A crystal with the chosen band gap among crystals that contain tin

This entry searches 10 crystals that contain tin for one with a band gap of 0.782 eV, allowing 0.100 eV. I calculate candidates in turn with HSE06@PBE, using GPAW. These calculations start from structures relaxed earlier with r2SCAN. The candidates and their known mean atomic masses are:

| candidate | mean atomic mass (u) |
|---|---|
| KLiSn4Cl10 (I422) | 54.71 |
| Ge6Sn2TeSe7 (Pm) | 84.60 |
| Ge2SnS2O4 (P1) | 43.57 |
| SnSiO4 (I-4) | 35.13 |
| Sn2O3 (P2_1/c) | 57.08 |
| MgGeSnO5 (Amm2) | 36.95 |
| MgSnSeC (I2_12_12_1) | 58.50 |
| CsSnI2Cl (P4/mmm) | 108.17 |
| K2GeSnBr6 (Pm) | 74.90 |
| SnP2H5CI3 (Amm2) | 48.20 |

Among crystals that contain tin, the mean atomic mass and the band gap have mostly moved in opposite directions in earlier results: where the mean atomic mass is higher, the band gap is usually smaller. The search uses this as a guide.

1. I start with K2GeSnBr6, which gives 3.405 eV.
2. Too high, so I pick CsSnI2Cl, whose mean atomic mass is higher at 108.17 u. Its result is 0.806 eV.

This is the crystal that was looked for, so the search ends here.